Using PET-OMat-S in UPET, calculate the density of 11 crystals of space group I4/mmm one by one until one comes to 10.1 g/cm³ within 0.3 g/cm³.

The mean atomic mass of each candidate is already known:

| candidate | mean atomic mass (u) |
|---|---|
| Be12Ni | 13 |
| Ni5Pd3 | 77 |
| V7Ru | 57 |
| MgHg2 | 142 |
| AlSe | 53 |
| RbAgO | 70 |
| Na3In | 46 |
| In2AgS4 | 67 |
| NbAl5Pt2 | 77 |
| NaAgO | 49 |
| Mo4N3 | 61 |

For crystals of space group I4/mmm, a higher mean atomic mass has mostly gone with a higher density in earlier results. This guides the choice here.

For Mo4N3, taken first, the calculated density is 9.2 g/cm³. That is below the target. Moved to a higher mean atomic mass with RbAgO, at 70 u. Result: 4.5 g/cm³. The result for RbAgO runs counter to the rule and away from the target, which shows the mean atomic mass is not all that matters. The search goes on. Since the last result is too low, tried MgHg2 (a higher mean atomic mass, 142 u) and got 10.3 g/cm³. Match found: this is the crystal that was looked for. Search closed.